**The biaxial strain in the (0001) plane at which FeCuSe2 (P3m1) reaches a given in-plane stress**

Let us ask at what biaxial strain in the (0001) plane the in-plane stress of FeCuSe2 (P3m1) equals -1.069 GPa, allowing a tolerance of 0.100 GPa. The answer comes from calculations with PBE, made in VASP 6.6.1. We are restricted to the settings -1.5, -0.75, +0.75 and +1.5 %, since these are the only ones for which calculations can be run.

A first calculation at +1.5 % yields 1.111 GPa. The value so far is too high. Since more stretching needs more tensile stress, the next setting lies on the side that corrects this, and it is +0.75 %. It gives 0.565 GPa. The last two runs, joined by a straight line, point to roughly -1.49 %. At -1.5 %, the nearest available setting, the result is -1.074 GPa. That is within the tolerance, and the search stops here.